Among 11 crystals of space group P-6m2, one with a bulk modulus of 58.45 GPa, within 10.00 GPa, is sought. Each candidate gets its own MACE-MPA-0 calculation in MACE 0.3.16.

From earlier calculations, volume per atom for each candidate is as follows.

| candidate | volume per atom (Å³) |
|---|---|
| Mg14InSb | 22.9 |
| Nb4MoC2N3 | 10.9 |
| Ga2CuSiN4 | 10.5 |
| CoRe6Mo | 14.6 |
| HfNbAlC | 15.8 |
| Mn4AlGaC2 | 10.9 |
| Fe2CoPt | 13.1 |
| Mn3Cu3Sn2 | 15.0 |
| Y2Be3As4 | 22.0 |
| Zr2TaNbN4 | 11.4 |
| Cu6PtIr | 12.8 |

For crystals of space group P-6m2, earlier calculations found a lower bulk modulus mostly where the volume per atom is larger. The next candidate is picked on that basis.

A first calculation for HfNbAlC gives 149.79 GPa. The value lies above the target. A larger volume per atom is called for, and Y2Be3As4, at 22.0 Å³, gives 60.89 GPa. Close enough to 58.45 GPa, so this crystal is the one looked for.